A wanted minimum direct gap for Cu3TeS3Cl (R3m), reached by changing the biaxial strain in the (10-10) plane

Search over biaxial strain in the (10-10) plane for Cu3TeS3Cl (R3m). Target minimum direct gap: 1.116 eV within 0.008 eV. Each run is an LAK calculation in VASP. The input structures had been relaxed with PBE first. The available settings are -2.4, -1.6, -0.8 and 0 %. No others can be run.

The first run is at 0 %. It gives 1.150 eV. An extreme setting was used for the first run. The value it gave was too high. The search can only move one way from there. −1.6 % came next. It gave 1.063 eV. The last two points on a straight line give about −0.63 % for the target. The run goes to −0.8 %, the nearest option, and gives 1.111 eV. −0.8 % gives 1.111 eV, which meets the target. Three runs were needed.